Which of 8 crystals that contain tin has a Young's modulus of 57.51 GPa, within 6.00 GPa? The Young's modulus is calculated with PET-OMat-S in UPET, one candidate at a time.

The table below lists the mean nearest-neighbour distance of each candidate, taken from earlier calculations.

| candidate | structure | mean nearest-neighbour distance (Å) |
|---|---|---|
| Th3Co3SnPb2 | Amm2 | 2.8355 |
| Mn6SnBi | P-6m2 | 2.4545 |
| YSn3 | Cu3Au type | 3.3405 |
| Ba2TiSnO6 | Fm-3m | 2.1945 |
| InNi2Sn | Heusler | 2.7364 |
| Sn4TeSe2S | C2/m | 3.0090 |
| GeSnTeS | R3m | 2.7973 |
| Si11Sn | P-4m2 | 2.3931 |

Among crystals that contain tin, a larger mean nearest-neighbour distance has mostly gone with a lower Young's modulus in earlier results. The search uses this as a guide.

Starting with Ba2TiSnO6, the Young's modulus comes out as 222.62 GPa. Th3Co3SnPb2 follows, as its mean nearest-neighbour distance of 2.8355 Å is larger and the last result was too high. The result is 109.88 GPa. A straight line through the last two results puts the target at a mean nearest-neighbour distance of about 3.1333 Å. Of those left, Sn4TeSe2S comes nearest (3.0090 Å), and it gives 49.39 GPa. Across three runs, the search did not find the wanted crystal. Going by the results and the guiding rule, its mean nearest-neighbour distance ought to be between 2.8355 Å and 3.0090 Å. None of the untried candidates is in that range. The closest result came from Sn4TeSe2S, at 49.39 GPa.